What strain along [100] under uniaxial stress brings the density of NaBiS2 (I4_1/amd) to 5.48 g/cm³? We accept anything within 0.01 g/cm³ and find it with LDA calculations in VASP 6.6.1. The settings we can run are -1.2, 0, +1.2 and +2.4 %, and those are the only ones available to us.

A first run at 0 % gives 5.53 g/cm³.

The value so far is too high. We know that stretching a crystal usually lowers its density, so the next setting should be on the side this points to. That is +2.4 %, and it gives 5.44 g/cm³.

A straight line through the last two runs reaches the target at about +1.3 %. The nearest setting we can use is +1.2 %, and it gives 5.48 g/cm³.

That falls within the tolerance, so we are done.